Goal: a mean nearest-neighbour distance of 1.8961 Å (within 0.0010 Å) for VB2 (P6/mmm), reached by changing the pressure. Calculations were done with LDA in VASP 6.6.1. Calculations could be set up at 0, 5, 10 and 15 GPa and at no other settings.

A first run was made at 10 GPa and gave 1.8787 Å. Because pressure usually brings the atoms closer together and the last result was too low, the next setting followed directly: 5 GPa. Its run gave 1.8873 Å.

Following a straight line through the last two points, the target should be reached near -0.1 GPa. We used 0 GPa, the nearest available setting, and obtained 1.8964 Å. It lay within the tolerance, and the search stopped there.

The runs described above are collected in the following table, in the order they were made.

```
pressure (GPa)	mean nearest-neighbour distance (Å)
10	1.8787
5	1.8873
0	1.8964
```